This search looks for a substitution energy of 2.3 eV, within 0.1 eV, among 12 point defects in crystals that contain tantalum. Each candidate is calculated in turn, using rev-vdW-DF2 in VASP.

Earlier calculations give the change in volume per atom of every candidate. The values are listed below.

| candidate | crystal structure | defect | change in volume (%) |
|---|---|---|---|
| TaWTe4 | P-6m2 | V-doped, cell of 24 atoms | -0.514 |
| TaWTeSe3 | P3m1 | Ga-doped, cell of 24 atoms | 2.765 |
| TaWTe2Se2 | P-6m2 | Al-doped, cell of 24 atoms | 0.997 |
| TaMoS4 | P-6m2 | I-doped, cell of 24 atoms | 1.555 |
| TaMoTe2S2 | P-6m2 | Sb-doped, cell of 24 atoms | 5.812 |
| TaWMo2Se8 | P-6m2 | Cr-doped, cell of 36 atoms | -0.745 |
| TaWSe3S | P3m1 | Bi-doped, cell of 24 atoms | 3.091 |
| TaWTeS3 | P3m1 | Al-doped, cell of 24 atoms | 2.126 |
| TaSnSeS3 | Pm | Ga-doped, cell of 24 atoms | -1.837 |
| TaMoSe4 | P-6m2 | P-doped, cell of 24 atoms | -1.121 |
| TaMo3Se8 | P-6m2 | Br-doped, cell of 36 atoms | -0.151 |
| TaWTe3Se | P3m1 | In-doped, cell of 24 atoms | 3.599 |

Earlier results for point defects in crystals that contain tantalum show that those with a larger change in volume per atom mostly have a higher substitution energy. This guides the choice.

Candidate 1 is I-doped TaMoS4, with a result of 1.2 eV. The result is below the target. Next is In-doped TaWTe3Se, whose change in volume per atom is larger, at 3.599 %. It gives 2.2 eV. This crystal meets the target of 2.3 eV. The search ends here.